Among 13 crystals of four elements, we look for a band gap of 0.54 eV, within 0.10 eV, by computing one candidate at a time with PBE in GPAW. Before computing these values, we optimize the structures with PBEsol. All candidates come with a known mean atomic mass, given in the following table.

| candidate | mean atomic mass (u) |
|---|---|
| TaPb2SbO6 (Amm2) | 81.3 |
| SnPb7Se4S4 (Cmmm) | 125.8 |
| AlGa2In2P5 (Cm) | 55.1 |
| Fe4SbAs3S4 (P1) | 58.2 |
| ZrMn2SnO6 (R3) | 41.6 |
| MgZn4Cd3O8 (P3m1) | 46.9 |
| Lu2AlGaO6 (C2/m) | 54.3 |
| Sc2Hf2CuAg3 (I4mm) | 104.3 |
| Ti2Co2NiSi4 (P3m1) | 42.7 |
| Cs6ZnCdCl10 (I-42m) | 73.9 |
| In2CoNiBi2 (R3m) | 127.5 |
| NiPt3Si3Ge (Pm) | 100.1 |
| Hg4TeSeS2 (P3m1) | 134.1 |

The choice of candidates follows a trend seen in earlier results for crystals of four elements. In these, a higher mean atomic mass usually comes with a smaller band gap.

The first candidate is In2CoNiBi2, whose band gap comes out at 0.00 eV.

A lower mean atomic mass should raise the result, so we calculate Sc2Hf2CuAg3, with 104.3 u, and find 0.00 eV.

The result lies below the target, which points to TaPb2SbO6 with its lower mean atomic mass of 81.3 u. It yields 0.59 eV.

With this result inside the tolerance, the search identifies this crystal and concludes after three runs.